# The maximum zone-centre phonon frequency without LO shift of Al2GaAs2P (I-4m2) as a function of biaxial strain in the (001) plane

At which biaxial strain in the (001) plane does the maximum zone-centre phonon frequency without LO shift of Al2GaAs2P (I-4m2) come to 384 cm⁻¹, within 1 cm⁻¹? I answered this with GFN1-xTB calculations in tblite. The available settings are 0, +1, +2 and +3 %. No runs are possible between or beyond these values.

I began with a run at +3 % and got 370 cm⁻¹. The first run, made at the limit of the available settings, produced a value that was too low. All remaining candidates therefore lay on one side of it, and of these I took +2 %, which gave 377 cm⁻¹. The last two runs put the target at about +1.0 % on a straight line. At +1 %, the nearest available setting, I got 383 cm⁻¹. Since this lies within the tolerance, no further runs were needed. The search took three runs in total.

The runs described above appear in the table below, earliest first.

```
strain (%)  max. phonon at Γ, no LO shift (cm⁻¹)
3                                            370
2                                            377
1                                            383
```